**Pressure and the lattice parameter a of Al6CuRu2 (C2/m)**

Calculations with PBEsol in GPAW show at which pressure the lattice parameter a of Al6CuRu2 (C2/m) comes to 8.845 Å, within 0.007 Å. Only the settings 0, 2.5, 5 and 10 GPa are available for runs.

The search begins at 0 GPa, with a result of 8.925 Å.

The value so far is too high. It is known that pressure usually shortens the lattice parameters. The next run therefore used 2.5 GPa and gave 8.886 Å.

Drawing a straight line through the last two results gives about 5.1 GPa. The run at 5 GPa, the nearest setting, yields 8.848 Å.

This is within the tolerance, and the search ends.